The question addressed is which of 13 films with (11-20) faces reaches a surface energy of 0.580 J/m², within 0.040 J/m². The surface energy is obtained candidate by candidate from PET-OMat-S+D3(BJ) calculations in UPET 0.3.1.

The table below lists the mean nearest-neighbour distance of the candidates, taken from earlier calculations.

| candidate | crystal structure | film | mean nearest-neighbour distance (Å) |
|---|---|---|---|
| K5BrCl4(11-20) | R-3m | 4.6 Å | 3.0163 |
| AlGaCu2O4(11-20) | P-3m1 | 5.9 Å | 1.8369 |
| AlInAsP(11-20) | R3m | 4.0 Å | 2.3995 |
| In3SbP2(11-20) | P3m1 | 6.6 Å | 2.6034 |
| Zn4SeS3(11-20) | P3m1 | 3.8 Å | 2.2826 |
| GaP(11-20) | wurtzite | 7.7 Å | 2.3343 |
| CdHgS2(11-20) | P3m1 | 6.2 Å | 2.4815 |
| Zn3CdSe2S2(11-20) | P3m1 | 4.0 Å | 2.3444 |
| LiScS2(11-20) | R-3m | 3.7 Å | 2.3874 |
| Y3AlN4(11-20) | R-3m | 8.3 Å | 2.1742 |
| Ga2BAs3(11-20) | P3m1 | 3.9 Å | 2.2120 |
| In4SbAs3(11-20) | P3m1 | 6.7 Å | 2.6747 |
| CdHgSeS(11-20) | R3m | 4.2 Å | 2.5137 |

Earlier results for films with (11-20) faces show that those with a larger mean nearest-neighbour distance mostly have a lower surface energy. This guides the choice of candidates. The first candidate is AlGaCu2O4(11-20), with a calculated surface energy of 1.390 J/m². Since the result is too high, the search moves to a larger mean nearest-neighbour distance. The candidate Zn4SeS3(11-20), whose mean nearest-neighbour distance is 2.2826 Å, gives 0.506 J/m². The last two results, joined by a straight line, point to a mean nearest-neighbour distance of about 2.2453 Å. Calculation for the nearest remaining candidate, Ga2BAs3(11-20) with 2.2120 Å, returns 0.598 J/m². It is thus the crystal that was sought, and the search ends here.